Question: at which biaxial strain in the (010) plane does the volume per atom of MgZn2O3 (Cmc2_1) reach 12.08 Å³, within 0.02 Å³? Calculations with PBE in VASP answer it. Runs are possible only at -2, -1, 0, +1 and +2 %.

First run at 0 %: 12.32 Å³. Because stretching a crystal usually gives it more volume, a value that is too high points to -1 % as the next setting. It gives 12.20 Å³. A straight line through the two latest runs hits the target at about -2.0 %. At -2 %, the nearest available setting, the result is 12.08 Å³. This is within tolerance of the target, so the search ends.